The search covers 12 films that contain aluminium. The goal is a minimum direct gap within 0.100 eV of 2.274 eV, computed with r2SCAN in VASP 6.6.1 for one candidate after another.

The mean nearest-neighbour distance of every candidate is known from earlier calculations and listed below.

```
candidate             crystal structure    film  mean nearest-neighbour distance (Å)
AlGaSbAs(11-20)                     R3m   8.3 Å                               2.4910
Al3Ga3Sb2As3P(010)                   Cm  12.3 Å                               2.4454
Al3Ga2P5(010)                        Cm   7.7 Å                               2.3277
Al2Ga3SbAs3N3(10-10)               P31m  10.3 Å                               2.0798
Al2PN(11-20)                        R3m   3.5 Å                               1.9182
AlP(10-10)                     wurtzite  16.7 Å                               2.3354
YAlO3(11-20)                       R-3c   5.3 Å                               1.9111
Al2GaAs3(11-20)                    P3m1   6.0 Å                               2.4367
GaAlSb2(010)                     Pmc2_1   7.5 Å                               2.6295
Al2SbP(11-20)                       R3m  12.4 Å                               2.4281
AlIn2SbAs2(010)                    Imm2   6.4 Å                               2.6111
Al5AsP4(100)                       Imm2   7.8 Å                               2.3369
```

In earlier results on films that contain aluminium, the minimum direct gap was mostly smaller for those with a larger mean nearest-neighbour distance. This trend guides the choice. The first candidate is GaAlSb2(010), with a minimum direct gap of 1.082 eV. To raise the value, the next choice has a smaller mean nearest-neighbour distance: AlP(10-10), with 2.3354 Å, giving 2.304 eV. With this result, the crystal fits the target of 2.274 eV, and no further candidates are needed. The search took two runs.